## Search for the biaxial strain in the (0001) plane that sets the strain normal to the plane of SiC (wurtzite)

For SiC (wurtzite), the biaxial strain in the (0001) plane is sought at which the strain normal to the plane equals 0.224 % to within 0.020 %. Each run uses LAK in VASP 6.6.1. The available settings are limited to -1.5, -0.75, +0.75 and +1.5 %.

The search begins at +0.75 %, with a result of -0.101 %.

So far the value is too low. The next setting, -0.75 %, is chosen on the side indicated by the fact that a crystal that is stretched in a plane usually gets thinner across it, and it gives 0.106 %.

From a linear estimate through the last two points, the target lies at about -1.61 %. The run at the nearest available setting, -1.5 %, gives 0.218 %.

The result lies within the tolerance, so the search stops here.

Below, the runs described in this section are listed in the order of execution.

```
strain (%)  normal strain (%)
0.75                   -0.101
-0.75                   0.106
-1.5                    0.218
```